Screening crystals that contain cobalt for a target density

Which of 13 crystals that contain cobalt has a density of 7.6 g/cm³, within 0.5 g/cm³? The density is calculated with PET-OMat-S in UPET 0.3.1, one candidate at a time.

The mean atomic mass of each candidate is already known:

\begin{tabular}{lr}
\hline
candidate & mean atomic mass (u) \\
\hline
CoNiPdIrSi8 (R3m) & 53.4 \\
CoNiPt4 (P4/nmm) & 149.7 \\
CoPd3Pt4Si8 (Pm) & 86.4 \\
Fe2CoNi4Pt (Pmm2) & 75.1 \\
Li4In2CoCu (R3m) & 47.5 \\
CoNi2RuSi8 (R-3m) & 41.8 \\
Co3Cu3Sn2 (Pmm2) & 75.6 \\
CoNi2Si2Ge (Pm) & 50.9 \\
MnCoPdPt5 (Pmm2) & 149.5 \\
Co2RhW (P4/mmm) & 101.2 \\
Co2NiPt (Cmmm) & 92.9 \\
CoNiPtSi3 (R3m) & 66.2 \\
Ga2Co3Sn2 (Immm) & 79.1 \\
\hline
\end{tabular}

Earlier results show a pattern for crystals that contain cobalt. Those with a higher mean atomic mass mostly also have a higher density, which guides the next pick. First: CoNiPdIrSi8, with a density of 6.1 g/cm³. Too low. Next comes CoNiPtSi3, with a higher mean atomic mass of 66.2 u, giving 7.9 g/cm³. The match to 7.6 g/cm³ identifies this crystal as the one sought. Two runs were made in all.